For KAuSeO6 (P312), the pressure is sought at which the lattice parameter c comes to 5.3433 Å, with a tolerance of 0.0400 Å. Each run is a PBE calculation in VASP 6.6.1. Calculations are available only at 0, 4, 8 and 12 GPa.

The search starts at 0 GPa, where the result is 6.1086 Å.

It is known that pressure usually shortens the lattice parameters. Given a result that is too high, the search continued with 4 GPa, which gave 5.7607 Å.

A straight line through the previous two results crosses the target at about 8.8 GPa. Taking the nearest available setting, 8 GPa, yields 5.5142 Å.

A linear estimate from the last two runs places the target near 10.8 GPa. The closest setting that can be used is 12 GPa, and it yields 5.3159 Å.

With this result inside the tolerance, the search is complete.